### Mean nearest-neighbour distance of ZrHf3Se3S5 (Pm) as a function of strain along [100] under uniaxial stress

For ZrHf3Se3S5 (Pm), the strain along [100] under uniaxial stress is sought at which the mean nearest-neighbour distance equals 2.5715 Å to within 0.0004 Å. Each run uses PBE+D3(BJ) in VASP 6.6.1. The available settings are limited to 0, +1.5, +3 and +4.5 %.

The first run, at 0 %, gives 2.5669 Å. The value so far is too low. Since stretching a crystal usually moves its atoms apart, the next setting is +1.5 %, which gives 2.5718 Å. The target value 2.5715 Å is reached within the tolerance, which ends the search. Interpolating between the runs gives about +1.41 % for exactly 2.5715 Å.